Using PBE in GPAW, I searched 14 crystals that contain yttrium for a maximum atomic spin moment of 3.452 μB, within 0.100 μB, one calculation at a time. Before these calculations, I had relaxed the crystal structures with PBEsol. For each candidate, the density of states near the Fermi level is known from earlier calculations. Here are the values.

| candidate | structure | DOS within 0.2 eV of the Fermi level (states/eV per atom) |
|---|---|---|
| BaYMnCuO5 | P4mm | 0.228 |
| YGaRu3Bi | P-6m2 | 1.155 |
| BaYFeCuO5 | P4mm | 0.229 |
| YCo5 | P6/mmm | 1.516 |
| Y2Mn2AlSb | Amm2 | 1.240 |
| YScMn2O6 | P-3m1 | 0.127 |
| Y2AlFe2Sb | Amm2 | 0.968 |
| BaYCrCuO5 | P4mm | 0.291 |
| YTiAl2O6 | R32 | 0.272 |
| YNi5 | P6/mmm | 0.980 |
| YFe5 | P6/mmm | 0.861 |
| YGaFe3Bi | P-6m2 | 0.875 |
| Y2V2AlSb | Amm2 | 0.956 |
| KYIrO4 | I4mm | 0.690 |

For crystals that contain yttrium, earlier results show a clear tendency: a higher density of states near the Fermi level mostly comes with a smaller maximum atomic spin moment. I let this guide the choice. The first candidate is YCo5, and its maximum atomic spin moment comes out as 1.526 μB. That is too low, so next comes a crystal with a lower density of states near the Fermi level: YFe5, with 0.861 states/eV per atom. It gives 1.983 μB. Since the value is too low, I chose BaYCrCuO5, with a density of states near the Fermi level of 0.291 states/eV per atom, which is lower. The result is 2.406 μB. The result is below the target, so I picked YScMn2O6, whose density of states near the Fermi level is lower at 0.127 states/eV per atom. It gives 3.516 μB. That value is what I was looking for, so the search ends with this crystal.